Required pressure for a given change in volume per atom of Ni2Cu3AgSn2 (Amm2)

I need the pressure at which Ni2Cu3AgSn2 (Amm2) has a change in volume per atom of -3.09 %, with a tolerance of 0.30 %. To find it I ran PBE calculations in VASP 6.6.1 at several settings. Only the following settings can be run: 4, 8, 12 and 16 GPa.

A first calculation at 16 GPa yields -9.86 %. I began at one end of the available settings. The value was too low, so the only settings left to try were on one side, and I continued with 8 GPa. It gave -5.69 %. A linear estimate from the last two points puts the target near 3.0 GPa. I ran the closest setting, 4 GPa, and got -3.10 %. This is close enough to the target of -3.09 %, and the search ends after three runs.